### A crystal with the target band gap among crystals of space group Imm2 that contain sulfur

I want to find which of 15 crystals of space group Imm2 that contain sulfur has a band gap of 1.167 eV, within 0.050 eV. I calculate the band gap one candidate at a time with PBEsol in VASP 6.6.1. From earlier calculations I already have the formation energy for every candidate, listed below.

| candidate | formation energy (eV/atom) |
|---|---|
| Au2SnS3 | −0.08 |
| Cd5TeSeS3 | −0.54 |
| Hg5Te2Se2S | −0.16 |
| Zn3TeSeS | −0.59 |
| Hg7SeS6 | −0.18 |
| MgZn2S3 | −1.00 |
| Sc2GeTe2SeS | −1.00 |
| MgHg2S3 | −0.58 |
| ZnSn2SeS2 | −0.34 |
| Zn3Pb2SeS4 | −0.53 |
| Mg4Cd4TeSe3S4 | −0.89 |
| Ga2Se2S | −0.59 |
| ZnCd3SeS3 | −0.63 |
| Hg5TeSe2S2 | −0.16 |
| Sc2Sb2Te4SeS | −0.46 |

For crystals of space group Imm2 that contain sulfur, earlier results suggest that the band gap is mostly smaller when the formation energy is higher. I pick the next candidate with this in mind.

My first calculation is for Zn3Pb2SeS4. The result is 0.290 eV. The result is too low. Next is Mg4Cd4TeSe3S4, whose formation energy is lower at −0.89 eV/atom, and it gives 1.187 eV. This is the crystal I was looking for.